I search for the biaxial strain in the (10-10) plane that brings the mean nearest-neighbour distance of KSnAs (P6_3mc) to 2.8784 Å ± 0.0020 Å, calculating with PBEsol in VASP. Runs are available at -2, -1, 0, +1 and +2 % and at no other settings.

Starting at 0 %, I get 2.9030 Å. The value so far is too high. Since stretching a crystal usually moves its atoms apart, I moved to -1 %, which gives 2.8911 Å. A straight line through the last two runs reaches the target at about -2.1 %. The nearest available setting is -2 %, which gives 2.8792 Å. The value is close enough to 2.8784 Å, so I end the search after three runs.

All runs from this brief appear below in the order in which they were made.

| strain (%) | mean nearest-neighbour distance (Å) |
|---|---|
| 0 | 2.9030 |
| -1 | 2.8911 |
| -2 | 2.8792 |